For Zr3CrN4 (R-3m), I want the strain along [0001] under uniaxial stress that puts the mean nearest-neighbour distance at 2.204 Å, within 0.001 Å. The runs use PBEsol in VASP. Runs were possible only at 0, +1.5, +3 and +4.5 %, so the answer is limited to these settings.

Starting at 0 %, I get 2.200 Å. The last result was too low. Since stretching a crystal usually moves its atoms apart, the target lies toward +3 %, and that run gave 2.208 Å. From a straight line through the last two points, the target should lie at about +1.5 %. The closest setting I can use is +1.5 %, and it gives 2.204 Å. This falls within the tolerance, so I ended the search.